# Which of the crystals that contain calcium has the wanted bulk modulus

Among 9 crystals that contain calcium, one with a bulk modulus of 32.79 GPa, within 6.00 GPa, is sought. Calculations with LDA in VASP are run one candidate at a time. Earlier calculations give the formation energy of each candidate. The table lists these values.

```
candidate      structure  formation energy (eV/atom)
BaCa2Bi2           P-3m1                       -0.97
BaCa2As2           P-3m1                       -1.21
Ca2ZrSnO6         P4/mmm                       -3.01
BaCa2Sb2           P-3m1                       -1.09
CaLi2        cubic Laves                       -0.01
Ca2ZrPbO6         P4/mmm                       -2.67
BaCaHf2O6         P4/mmm                       -3.72
BaCaCl2F2           P4mm                       -3.47
Ca2ZrTiS2O4         I4mm                       -3.07
```

Earlier results for crystals that contain calcium show a trend. Those with a higher formation energy mostly have a lower bulk modulus. We use this to guide the choice.

First, BaCa2As2 is calculated. The result is 42.11 GPa. Too high. A crystal with a higher formation energy is next. BaCa2Bi2 has -0.97 eV/atom and gives 32.28 GPa. The value fits the target within the tolerance. The search ends after two runs.